### Searching over biaxial strain in the (0001) plane for a target mean nearest-neighbour distance in AlInP2 (P3m1)

I looked for the biaxial strain in the (0001) plane at which AlInP2 (P3m1) has a mean nearest-neighbour distance of 2.4187 Å, allowing 0.0020 Å either way, and used PBE in GPAW 26.7.0 for every run. Runs can be done at -4.5, -3, -1.5 and 0 % and at no other setting.

At 0 %, the first run gave 2.4330 Å. The value so far is too high. Since stretching a crystal usually moves its atoms apart, I moved to -3 %, which gave 2.4070 Å. A linear estimate from the last two runs points to about -1.7 %. I used -1.5 %, the closest available setting, and it gave 2.4198 Å. Since this lies within the tolerance, no further runs were needed. The search took three runs in total.